**Using strain along [11-20] under uniaxial stress to adjust the uniaxial stress of Al3B4N7 (R3m)**

Calculations with PBEsol in VASP are used to answer one question: at which strain along [11-20] under uniaxial stress does Al3B4N7 (R3m) reach a uniaxial stress of -1.9 GPa, within 0.4 GPa? The choice is restricted. Runs are possible at -1, -0.5, +0.5 and +1 %, and not at values in between.

We start at +0.5 %. The result is 2.0 GPa.
Here the result is too high. Since more stretching needs more tensile stress, we can tell where to look rather than guess. The next run uses -0.5 %, and it yields -2.1 GPa.
The result lies within the tolerance, so no further runs are needed.